Search over share of Zn replaced by Mg for the target mean nearest-neighbour distance of Zn5CdTe6 (Cm)

The task is to determine the share of Zn replaced by Mg that brings the mean nearest-neighbour distance of Zn5CdTe6 (Cm) to 2.776 Å within 0.006 Å. All runs use SevenNet-l3i5+D3(BJ) in SevenNet 0.13.0. Runs are available only at the following settings: 0, 20, 60, 80 and 100 %.

At 0 %, the first result is 2.656 Å.

Result of the first run, made at an extreme setting: too low. This leaves settings on one side only. 20 % is run next and gives 2.672 Å.

The result moved toward the target but did not reach it, so the search continues to 60 %, which gives 2.716 Å.

Continuing in the same direction, the run at 80 % gives 2.740 Å.

The step was too small. Going further, to 100 %, gives 2.778 Å.

The target of 2.776 Å is met within tolerance, and the search stops here.

Interpolating between the runs places the exact value of 2.776 Å near 98.9 %.